## Searching crystals that contain nickel for a given density

Which of 14 crystals that contain nickel has a density of 11.6 g/cm³, within 0.3 g/cm³? The density was calculated for one candidate at a time with PBE in CP2K. The mean atomic mass is available for all candidates and is tabulated here.

```
candidate	structure	mean atomic mass (u)
Ni2SiGe	P2_1/m	55
CoNi2RuSi8	Cmmm	42
NiPt	P4/mmm	127
NiRuSi4	P4/mmm	45
NiRu	P4/mmm	80
NiPtGe	I-4m2	109
YNi2Rh3	Cmmm	86
CoNiAsP	P3m1	56
Al3NiCu	I4mm	41
NiO	R-3m	37
FeNi	CsCl type	57
Al8NiCuW2	P4/mmm	59
MnFeNi2	P4/mmm	57
HfNiPb	half-Heusler	148
```

Among crystals that contain nickel, a higher mean atomic mass has in earlier results mostly gone together with a higher density, and the search makes use of this.

A first calculation on Ni2SiGe yields 6.9 g/cm³.

As the result falls short of the target, the search moves to a higher mean atomic mass. The next candidate, NiPtGe (109 u), yields 11.6 g/cm³.

This crystal meets the target within the tolerance and is the one sought.